Which of 11 crystals that contain aluminium has a volume per atom of 18.566 Å³, to within 0.500 Å³? We calculate the volume per atom for one candidate at a time, using SevenNet-l3i5 in SevenNet. The table below gives the mean atomic mass of each candidate, which is known in advance.

```
candidate,mean atomic mass (u)
LaScAlInO6 (I-4),42.2
MnAl2FeF10 (C2/m),25.3
YAlBN3 (P3m1),28.1
InAlN2 (P-4m2),42.5
AlGa2As2P (Imm2),57.9
AlSbO4 (P6_3mc),35.5
ScAlIn2O6 (R-3),39.8
Al2GaInSb2AsP (Cm),73.5
Al4Cd (R-3m),44.1
AlIn2B3N6 (P31m),31.1
K2NaAlF6 (Fm-3m),24.2
```

Earlier results give a useful hint here. For crystals that contain aluminium, a higher mean atomic mass mostly goes together with a larger volume per atom, so we can use the mean atomic mass of each candidate to guide the choice.

We start with MnAl2FeF10, for which the calculation gives 12.494 Å³. That falls short, so we pick a candidate with a higher mean atomic mass, namely ScAlIn2O6 (39.8 u), which yields 11.572 Å³. This time the rule of thumb fails: ScAlIn2O6 lies further from the target than before, so the mean atomic mass cannot be all that counts. The search continues. Since the result is too low, we choose AlGa2As2P, whose mean atomic mass of 57.9 u is higher. The calculation gives 22.600 Å³. The value lies above the target, so the next candidate should have a lower mean atomic mass. We take Al4Cd, with 44.1 u, and obtain 18.355 Å³. The result meets the condition, so this is the crystal sought, found after four runs.